Among 13 films that contain indium, the workflow searches for one with a surface energy of 0.18 J/m² within 0.02 J/m². The surface energy is obtained from PBE calculations in VASP, one candidate at a time. The following table gives the mean nearest-neighbour distance of the candidates, as obtained in earlier calculations.

| candidate | crystal structure | film | mean nearest-neighbour distance (Å) |
|---|---|---|---|
| Na2InCuP2(001) | P-4m2 | 7.1 Å | 2.766 |
| Ba2InBi(010) | Amm2 | 5.3 Å | 3.296 |
| AlIn2As3(100) | I-4m2 | 8.5 Å | 2.568 |
| In2TeC(11-20) | R3m | 6.0 Å | 2.360 |
| InAg(100) | C2/m | 7.2 Å | 2.986 |
| InN(110) | rock salt | 11.7 Å | 2.296 |
| InHg3(100) | Pmmn | 8.5 Å | 3.310 |
| AlInP2(11-20) | R3m | 4.0 Å | 2.365 |
| GaInAs2(11-20) | R3m | 8.4 Å | 2.524 |
| AlInCu2O4(11-20) | P-3m1 | 4.7 Å | 1.872 |
| In2SbP(11-20) | R-3m | 8.0 Å | 2.754 |
| GaIn2P3(100) | I-4m2 | 8.2 Å | 2.466 |
| Al3InCu2(110) | Fmm2 | 8.7 Å | 2.553 |

The choice of candidates is guided by earlier results for films that contain indium: there, a larger mean nearest-neighbour distance mostly comes with a lower surface energy.

The first calculation is for AlIn2As3(100). Its surface energy comes out as 0.51 J/m². To bring the value down, the next candidate should have a larger mean nearest-neighbour distance. The choice is InAg(100), at 2.986 Å, which gives 0.48 J/m². The result is above the target. The search therefore moves to a crystal with a larger mean nearest-neighbour distance, InHg3(100) (3.310 Å), which gives 0.18 J/m². The search is complete after three runs, because this crystal matches the target within the tolerance.